At what biaxial strain in the (0001) plane does the volume per atom of GaCuO2 (P6_3/mmc) come to 11.33 Å³, within 0.04 Å³? This is settled by calculations with VASP using PBE. It should be kept in mind that the available settings are limited to -1, 0, +1 and +2 %.

Starting at 0 %, one obtains 11.43 Å³. The result so far was too high, and since stretching a crystal usually gives it more volume, the next run used -1 %, which gave 11.25 Å³. The search thus closed without success. Between the adjacent settings -1 % and 0 % the result passes through the target of 11.33 Å³, yet neither of them lies within the tolerance. The nearer is -1 %, which gives 11.25 Å³, and linear interpolation between the two results points to a setting of about -0.6 %.